Tuning the in-plane stress of Mg3ZnO4 (Pm-3m) by changing the biaxial strain in the (001) plane

For Mg3ZnO4 (Pm-3m), we looked for the biaxial strain in the (001) plane at which the in-plane stress was -2.829 GPa, give or take 0.500 GPa. We ran rigid-ion Morse in LAMMPS at one setting after another. We could only run calculations at -1.6, -0.8, +0.8 and +1.6 %, so we limited the search to these settings.

At +0.8 %, the first calculation gave 2.488 GPa.

We were too high at this stage. Since more stretching needs more tensile stress, we moved to -0.8 %, on the side that should correct this. That run gave -2.779 GPa.

That result fell within the tolerance of the target, and we ended the search after two runs.